## Adjusting biaxial strain in the (001) plane to reach a target density in InPd (CsCl type)

To find the biaxial strain in the (001) plane that gives InPd (CsCl type) a density of 10.438 g/cm³ (within 0.005 g/cm³), we ran a series of PET-MAD-S 1.6 calculations in UPET. Only the settings 0, +1, +2 and +3 % can be used here, so any value in between has to be judged from these runs.

The first run, at 0 %, gives 10.465 g/cm³.

The current value is too high, and stretching a crystal usually lowers its density. This points to +1 % as the next setting. The run gives 10.438 g/cm³.

This falls inside the tolerance, so no further runs are needed. In total the search took two runs.